**A crystal with a target mean nearest-neighbour distance among crystals of space group R-3m that contain nitrogen**

Here 13 crystals of space group R-3m that contain nitrogen are screened for a mean nearest-neighbour distance of 2.11 Å, within 0.03 Å. The mean nearest-neighbour distance of each candidate is computed separately with PBEsol in Quantum ESPRESSO. Each candidate's mean atomic mass is already available. The values are given below.

```
candidate,mean atomic mass (u)
TiPtN2,67.74
Al6C3N2,20.54
Zr3Hf2N5,70.07
Ta2Nb3N5,71.07
YGaN2,46.66
Ti5CN4,30.74
Li4NF,10.13
MgHfN2,57.70
Zr4HfN5,61.34
NaN3,16.25
In2PN,68.66
SnCN2,39.68
YSc2Al2N5,30.28
```

Earlier results for crystals of space group R-3m that contain nitrogen point to a relation between mean atomic mass and mean nearest-neighbour distance. A higher mean atomic mass mostly comes with a larger mean nearest-neighbour distance. The search is guided by this relation.

The first calculation is for SnCN2. It yields a mean nearest-neighbour distance of 1.57 Å.

Being below the target, this calls for a candidate with a higher mean atomic mass. Ta2Nb3N5, at 71.07 u, gives 2.18 Å.

Line through the last two results: mean atomic mass ≈ 67.47 u. Nearest candidate left is TiPtN2 at 67.74 u. It gives 2.13 Å.

TiPtN2 meets the target of 2.11 Å with 2.13 Å. The search ends after three runs.